Among 11 crystals that contain cadmium, I looked for one with a mean nearest-neighbour distance of 2.045 Å to within 0.030 Å, running PBEsol in VASP 6.6.1 on one candidate after the other. For each candidate the mean atomic mass is already available, as listed here.

\begin{tabular}{lrr}
\hline
candidate & structure & mean atomic mass (u) \\
\hline
CdHgPbTe2Se & Cm & 142.4 \\
Mg2ZnCd2CuO6 & Cm & 41.5 \\
Cd10TeSe8S & Cm & 95.8 \\
Zn3Cd2Te4Se & R3m & 101.0 \\
Zn3CdTe4 & P3m1 & 102.4 \\
LiCdPS4 & I-4 & 39.8 \\
GaCd3Pt2 & Pn-3m & 132.9 \\
Zn6Cd2TeSeS6 & Pm & 63.5 \\
AlInCdTe4 & I-4 & 109.2 \\
Li2Ta2CdO7 & I4/mmm & 50.0 \\
Cd3PbSe4 & Amm2 & 107.5 \\
\hline
\end{tabular}

Among crystals that contain cadmium, a higher mean atomic mass has mostly gone with a larger mean nearest-neighbour distance in earlier results, so the next candidate is chosen accordingly.

For Zn3Cd2Te4Se, the first candidate, the result is 2.631 Å. The last result lies above the target. Going to a lower mean atomic mass, the choice is Mg2ZnCd2CuO6 with 41.5 u, giving 1.998 Å. Linearly, the last two results point to a mean atomic mass near 45.9 u. The next candidate is Li2Ta2CdO7, whose mean atomic mass of 50.0 u is nearest, and it gives 2.025 Å. This is close enough to 2.045 Å, and the search ends here after three runs.